### Finding a crystal with a set minimum direct gap among crystals that contain cadmium

Using HSE03 in VASP, I calculate the minimum direct gap of one candidate at a time, looking among 11 crystals that contain cadmium for a value of 1.14 eV within 0.07 eV. All calculations start from structures relaxed with PBE.

The mean atomic mass is already known for each candidate, as listed below.

```
candidate     structure  mean atomic mass (u)
ZnCdTe2             R3m                108.25
Cd3TeS2           I-4m2                 88.16
Cd6TeSe2S3         P3m1                 88.02
HgCdTe2             R3m                142.05
CdBiS2Br           C2/m                 93.08
Cd4Pb2TeS5         P3m1                 96.00
MgCd2Se2S          Imm2                 73.19
HgCdTe2            P3m1                142.05
Cd3Te2Se           Imm2                111.90
CdS         zinc blende                 72.23
Cd5Pb3Te8            Cm                137.78
```

For crystals that contain cadmium, earlier results show mean atomic mass and minimum direct gap mostly moving in opposite directions: a higher mean atomic mass usually means a smaller minimum direct gap. I pick candidates accordingly.

I start with MgCd2Se2S, which gives 1.97 eV.

That is too high, so I turn to a crystal with a higher mean atomic mass: ZnCdTe2, at 108.25 u. It gives 1.27 eV.

From a straight line through the two latest results, the target lies near a mean atomic mass of 114.76 u. Cd3Te2Se, with 111.90 u, is closest and gives 1.09 eV.

It matches the target of 1.14 eV, and I stop after three runs.